The question is at which biaxial strain in its plane the electron affinity of CdI2 (single layer) reaches 3.550 eV, within 0.006 eV. Calculations with HSE06@PBE in GPAW 26.7.0 provide the answer. The atomic positions and cell shapes had been optimized beforehand with r2SCAN. Calculations are available only at -2, -1, 0, +1 and +2 %, so the search is confined to these settings.

Starting at 0 %, the calculation gives 3.583 eV. The result lies above the target. To find out which way to go, a further run at +1 % was performed, which gives 3.616 eV.

The straight line connecting the two latest results crosses the target at about −1.0 %, and the nearest available choice, −1 %, gives 3.551 eV. This lies within the tolerance, and the search ended there.